Target: a band gap of 1.865 eV for Ge3N4 (P6_3/m), within 0.020 eV, reached by adjusting the biaxial strain in the (0001) plane. Each run is a PW91 calculation in SIESTA. The geometries used here come from an earlier relaxation with PBE. Only the settings -1, -0.5, 0, +0.5 and +1 % can be used for runs.

At 0 %, the first result is 1.680 eV.

The value is too low, and the direction to go is not yet clear. A second run at −1 % gives 1.872 eV.

With this, the target of 1.865 eV is matched within the tolerance. The search ends here.